Finding a crystal with a set volume per atom among crystals of space group Pm

Which of 15 crystals of space group Pm had a volume per atom of 14.387 Å³, within 0.400 Å³? We calculated one candidate after another with rev-vdW-DF2 in VASP 6.6.1.

The known mean atomic mass of all candidates is given below.

```
candidate,mean atomic mass (u)
W4Te3Se2S3,114.4
Ge3PbTe2SeS,98.9
Sn4Te5S3,100.8
WMo3Te4Se4,108.2
Ge7SnSe6S2,72.8
Ge3SnS4,58.1
Ge2BiSb3Te8,124.3
Nb2W2Te7Se,127.1
MoSiAs2O8,33.5
W3MoSeS7,79.2
SnPb3O4,100.5
Ge3SnSe2S2,69.8
ZnSnS2,62.1
ZrTaSe2S2,82.4
WMo3Se3S5,72.4
```

In earlier results for crystals of space group Pm, the volume per atom was mostly larger when the mean atomic mass was higher. The candidates were chosen with this in mind.

First, WMo3Se3S5 was calculated and gave 18.952 Å³.

To bring the value down, we picked MoSiAs2O8, with a lower mean atomic mass of 33.5 u, and obtained 14.638 Å³.

With this result the crystal was identified, and the search was complete.